**Target mean nearest-neighbour distance for W2Mo2SeS7 (Cm): search over strain along [001] under uniaxial stress**

At which strain along [001] under uniaxial stress does the mean nearest-neighbour distance of W2Mo2SeS7 (Cm) come to 2.4164 Å, within 0.0004 Å? Calculations with MACE-MPA-0+D3(BJ) in MACE are used to answer this. Runs can be performed at -1, -0.5, 0, +0.5 and +1 %, and at no other setting.

At -1 %, the first run yields 2.4079 Å. It is known that stretching a crystal usually moves its atoms apart. As the value was too low, the search moved to -0.5 %, and the result was 2.4106 Å. Linear estimation from the last two runs places the target near +0.57 %. The closest available setting, +0.5 %, gives 2.4147 Å. A linear estimate based on the last two runs points to about +0.91 %, and the nearest available setting, +1 %, yields 2.4163 Å. This meets the target within the tolerance. In total, four runs were needed.